### Effective hole mass of BN (Fmm2) as a function of number of layers, and where it meets the target

We want to know at which number of layers the effective hole mass of BN (Fmm2) comes to 0.661 mₑ, give or take 0.007 mₑ. The calculations were done with LDA in GPAW. The crystal structures were relaxed beforehand with a different method, rev-vdW-DF2. I should say that runs are possible at 1, 2, 3 and 5 layers and at nothing in between.

Starting at 5 layers, the result was 0.907 mₑ. The first run was at one end of the available settings, and its result came out too high. That leaves only the settings on one side, so the next run used 2 layers, which gives 0.657 mₑ. That meets the target within the tolerance, so there was no need to go further. In all, the search used two runs.